**Among crystals that contain tantalum: which crystal has the longitudinal speed of sound we need**

Here we search 15 crystals that contain tantalum for a longitudinal speed of sound of 7.25 km/s. The tolerance is 0.10 km/s. We calculate one candidate after the other with SevenNet-l3i5 in SevenNet. Earlier calculations give the mean nearest-neighbour distance of each candidate. Here they are.

```
candidate       structure  mean nearest-neighbour distance (Å)
Ti4TaAlGa4           C2/m                               2.7903
Ta2Nb4HgSn             Pm                               2.7190
ZrTaSiC               R3m                               2.3605
Ta7CrN8             P-3m1                               2.2201
TaIrO4               Cmmm                               2.0125
TaNbB4               Immm                               2.0138
Ta3Nb               Fm-3m                               2.8767
TaNbC                P3m1                               2.2019
LaYTa2O8               C2                               1.9895
BaTaNO2              P4mm                               2.1569
TaNbP2               Imm2                               2.5344
TaNb3Ge4Sb2As2       I4mm                               2.7203
TaC             rock salt                               2.2407
HfTiTa2N4            P2/m                               2.1849
Ta2NbV2C5            Immm                               2.1810
```

Earlier results for crystals that contain tantalum link the two properties the opposite way: a larger mean nearest-neighbour distance mostly comes with a lower longitudinal speed of sound. This holds for crystals that contain tantalum, and we use it to guide the choice.

First candidate: TaNb3Ge4Sb2As2. Its longitudinal speed of sound is 5.25 km/s. We are below the target. So we look for a smaller mean nearest-neighbour distance. TaNbB4, at 2.0138 Å, gives 7.27 km/s. That is close enough to 7.25 km/s. This crystal is the one we wanted.